**Selecting one of the crystals that contain manganese by its Debye temperature**

The aim of this search is a Debye temperature of 232.0 K within 10.0 K among 12 crystals that contain manganese. The Debye temperature of each candidate was calculated individually with MACE-MPA-0 in MACE 0.3.16.

Earlier calculations provide the volume per atom for each candidate, as listed in the following table.

| candidate | volume per atom (Å³) |
|---|---|
| Ti2MnFe (P4/mmm) | 13.017 |
| MnCo2Ni4Pt (I4/mmm) | 11.910 |
| MnGa2O4 (spinel) | 11.329 |
| MgMn2Ir (Ama2) | 14.638 |
| Mn2GaTlNi4 (R-3m) | 13.473 |
| V2MnCdO7 (C2) | 14.223 |
| MnNi3 (Cu3Au type) | 11.442 |
| Mn5Fe3Co4 (Pmmm) | 10.971 |
| MnAgPtPb (F-43m) | 18.565 |
| Li6MnCl8 (Fm-3m) | 18.888 |
| MnFeNi2 (C2/m) | 11.440 |
| Mn2BeSeS2 (P3m1) | 19.925 |

In earlier results for crystals that contain manganese, the ones whose volume per atom is larger mostly have a Debye temperature that is lower. This trend, which I apply only within crystals that contain manganese, guided the choice.

Starting with MnFeNi2, I obtain 469.1 K. The value is above the target. Moving to a larger volume per atom, I calculated Li6MnCl8, whose volume per atom is 18.888 Å³, and found 364.3 K. Because this is too high, I picked Mn2BeSeS2 next, with a larger volume per atom (19.925 Å³). The calculation yields 236.2 K. This crystal is therefore the one I was looking for.